The task is to find, among 14 crystals that contain gallium, one whose band gap equals 0.5 eV within 0.1 eV. Each candidate is calculated in turn with SIESTA 5.4.2 at the PBE level. The geometries used here had been relaxed with PBEsol. Known values of the mean atomic mass are given for all candidates in the following table.

\begin{tabular}{lr}
\hline
candidate & mean atomic mass (u) \\
\hline
Ga2In2Te3Se (Fmm2) & 103.86 \\
Mg3ScGaO6 (R3m) & 25.78 \\
Al2Ga2InSb5 (R3m) & 91.70 \\
AlGa2SbAs2 (Imm2) & 73.01 \\
YSc3Ga2N6 (P3m1) & 37.27 \\
GaMo4S8 (F-43m) & 54.62 \\
GaInSbN (R3m) & 80.08 \\
AlGa3In2N6 (P31m) & 45.82 \\
GaIn4P5 (Imm2) & 68.39 \\
Hf3Ga2PC4 (R3m) & 75.39 \\
YAl3Ga2N6 (P3m1) & 32.78 \\
ScGa3O6 (Cm) & 35.01 \\
AlGa2P3 (P3m1) & 43.23 \\
Sc2AlGaSb4 (P3m1) & 84.21 \\
\hline
\end{tabular}

The choice is guided by earlier results for crystals that contain gallium, in which the band gap is mostly smaller where the mean atomic mass is higher.

1. For Ga2In2Te3Se, the first candidate, a band gap of 0.0 eV is calculated.
2. The value falls short of the target. Next, Al2Ga2InSb5 is chosen for its lower mean atomic mass (91.70 u), and 0.2 eV is obtained.
3. By a straight line through the last two points, the target lies near a mean atomic mass of 73.46 u. AlGa2SbAs2, with 73.01 u, comes closest and gives 0.6 eV.

The target, 0.5 eV, is met by this crystal, which is therefore the one sought.